The goal is a volume per atom of 12.6 Å³, with a tolerance of 0.3 Å³, among 16 crystals of space group P4_2/mmc. We work through them one by one with PBE calculations in the unnamed code.

We start with the mean atomic mass, which is known for all of them.

| candidate | mean atomic mass (u) |
|---|---|
| LiTiPbH6 | 29.78 |
| ZrCoAs | 75.03 |
| CsRbHgPdI6 | 128.68 |
| NaO | 19.49 |
| LiO | 11.47 |
| AgO | 61.93 |
| NiO | 37.35 |
| LaNbAlPbO6 | 56.20 |
| CdO | 64.20 |
| BaSrTiRuO6 | 46.99 |
| Ni2AuSn | 108.27 |
| LiPbN | 76.05 |
| FeO | 35.92 |
| SrLiN | 36.19 |
| CuO | 39.77 |
| LiCuS | 34.18 |

Earlier results for crystals of space group P4_2/mmc show that those with a higher mean atomic mass mostly have a larger volume per atom. That gives us a way to choose the next candidate.

For the first run we take ZrCoAs and get 17.4 Å³. Since that's too high, we look for a lower mean atomic mass. For AgO the mean atomic mass is 61.93 u, and the result is 15.1 Å³. The linear estimate says a mean atomic mass of about 47.69 u. The best match left is BaSrTiRuO6, with 46.99 u, and it comes out at 12.6 Å³. That is within the tolerance, so this crystal is the one we were looking for, found after three runs.